**Progress on screening films with (100) faces that contain sulfur by electron affinity**

The task is to pick out, from 13 films with (100) faces that contain sulfur, one with an electron affinity of 4.261 eV within 0.040 eV. The candidates are calculated singly with PBEsol in GPAW.

For each candidate, the band gap is known from calculations done before. The values are:

| candidate | crystal structure | film | band gap (eV) |
|---|---|---|---|
| CuAgS(100) | Cmcm | 5.8 Å | 1.617 |
| Zn3SeS2(100) | Imm2 | 3.9 Å | 2.695 |
| CdHgS2(100) | Pmn2_1 | 6.2 Å | 1.663 |
| AlGaS3(100) | C2/m | 22.7 Å | 0.778 |
| Zn2SeS(100) | Pmn2_1 | 7.8 Å | 2.424 |
| Te8S(100) | C2 | 3.7 Å | 1.009 |
| Mg3Se2S(100) | I-4m2 | 6.2 Å | 2.615 |
| Hg5Te4S(100) | Imm2 | 9.1 Å | 0.718 |
| CdPb2S3(100) | Immm | 8.0 Å | 1.223 |
| In2CuAgS4(100) | I-4 | 5.6 Å | 0.873 |
| Zn6TeSe3S2(100) | C2 | 11.9 Å | 1.629 |
| Pb2SeS(100) | Pmn2_1 | 8.6 Å | 0.986 |
| Cd2HgSe2S(100) | Imm2 | 6.4 Å | 1.174 |

For films with (100) faces that contain sulfur, past results suggest that a smaller electron affinity usually comes with a larger band gap. We pick candidates with that in mind.

First up is Hg5Te4S(100), with an electron affinity of 4.323 eV. The result is above the target, so the next pick has a larger band gap. That is AlGaS3(100), with 0.778 eV, and it gives 5.385 eV. The rule of thumb did not hold for AlGaS3(100), whose result is further from the target. Other factors besides the band gap play a part, so we keep going. To bring the value down to the target, we chose a crystal with a larger band gap, namely Zn2SeS(100) at 2.424 eV. The result is 3.587 eV. Drawing a straight line through the two latest results, the target should sit at a band gap of roughly 1.807 eV. Among those left, CdHgS2(100) is nearest at 1.663 eV. Its result is 4.284 eV. This crystal meets the target of 4.261 eV, which completes the search.